**How the pressure sets the electron mean free path at 300 K of Ir (fcc)**

At which pressure does the electron mean free path at 300 K of Ir (fcc) reach 10.15 nm, within 0.05 nm? We answer this with PBEsol calculations in the unnamed plane-wave code. Runs are only possible at the following settings: 0, 2.5, 5 and 10 GPa.

Our first run is at 2.5 GPa and gives 9.40 nm. This is too low, and a single run does not show which way to go, so a second run follows at 0 GPa. It gives 9.13 nm.

A linear estimate through the two most recent results points to about 9.4 GPa. At 10 GPa, the nearest setting available, we get 10.18 nm. The result falls within the tolerance, which completes the search in three runs.